**Setting the minimum direct gap of AlSb (zinc blende) by varying the biaxial strain in the (001) plane**

Which biaxial strain in the (001) plane gives AlSb (zinc blende) a minimum direct gap of 1.103 eV, allowing 0.030 eV? The answer comes from calculations with PBE, run in FLEUR MaX-R8.1. The geometries are those obtained by relaxing each crystal with PBEsol. Runs can only be done at 0, +1.5, +3 and +4.5 %. Nothing in between is available.

We start at 0 % and obtain 1.537 eV. With the first run at an extreme setting giving too high a value, there was only one way to go, and +1.5 % was run next, giving 1.323 eV. From a linear estimate through the last two points, the target lies near +3.0 %. The closest available setting, +3 %, yields 1.113 eV. This lies within the tolerance, and the search ends.

Each run described in this section is given in the table, ordered by when it was made.

| strain (%) | minimum direct gap (eV) |
|---|---|
| 0 | 1.537 |
| 1.5 | 1.323 |
| 3 | 1.113 |